### A hunt through crystals that contain antimony for a target density

Here the goal is a density of 4.4 g/cm³, to within 0.1 g/cm³, and the candidates are 12 crystals that contain antimony. Using MACE-MPA-0 in MACE 0.3.16, we calculate them one at a time. Each candidate's mean atomic mass is known in advance, as the table shows:

| candidate | mean atomic mass (u) |
|---|---|
| Cd6Sb3As (R-3m) | 111 |
| AlSb3As2P2 (Pm) | 76 |
| PbSbPO6 (P312) | 51 |
| GaAlSb2 (Ima2) | 85 |
| InSbTe3 (Immm) | 124 |
| Gd4BiSbC4 (P4/mmm) | 101 |
| AlGa3Sb3As (R3m) | 85 |
| Ni2Au4Pd3Sb3 (P3m1) | 132 |
| Al4GaSb5 (Imm2) | 79 |
| Al5Sb3As2 (I-4m2) | 65 |
| CdHgSbCl (P3m1) | 118 |
| AlGaIn2Sb4 (R3m) | 102 |

For crystals that contain antimony, earlier results show that mean atomic mass and density tend to rise together: a higher mean atomic mass mostly means a higher density. We use this to pick the next candidate.

The first candidate is Cd6Sb3As, with a density of 6.0 g/cm³. The result is above the target, so we turn to a crystal with a lower mean atomic mass, namely GaAlSb2 (85 u), which gives 4.7 g/cm³. On a straight line through the last two results, the target falls at a mean atomic mass of about 79 u. So we try Al4GaSb5, the closest one left at 79 u, and get 4.4 g/cm³. This crystal fits the target of 4.4 g/cm³, and the search ends here.